We look for a crystal among 13 crystals of space group Fm-3m whose minimum direct gap is 3.24 eV, within 0.10 eV. The minimum direct gap is calculated with rev-vdW-DF2, using CP2K 2026.2, for one candidate after the other.

We start from the volume per atom of each candidate, which earlier calculations have already provided:

| candidate | volume per atom (Å³) |
|---|---|
| NaBiF6 | 20.621 |
| Li3Bi | 19.224 |
| NaPF6 | 15.114 |
| Sr2ZnWO6 | 12.743 |
| Cs2YCuCl6 | 28.067 |
| Sr2TaInO6 | 13.869 |
| K2CuAsCl6 | 24.799 |
| K2CuSbCl6 | 27.230 |
| Ba2ScNbO6 | 14.213 |
| K2CuBiCl6 | 28.115 |
| Ba2NbInO6 | 14.746 |
| Cs2PtCl6 | 29.821 |
| K3Bi | 40.649 |

The choice of candidate is guided by earlier results for crystals of space group Fm-3m, in which a larger volume per atom mostly came with a smaller minimum direct gap.

1. The first candidate is Ba2ScNbO6, with a minimum direct gap of 2.60 eV.
2. Since the result is below the target, we look for a smaller volume per atom. Sr2ZnWO6, at 12.743 Å³, gives 3.21 eV.

Since this is close enough to 3.24 eV, we have found the crystal and stop here after two runs.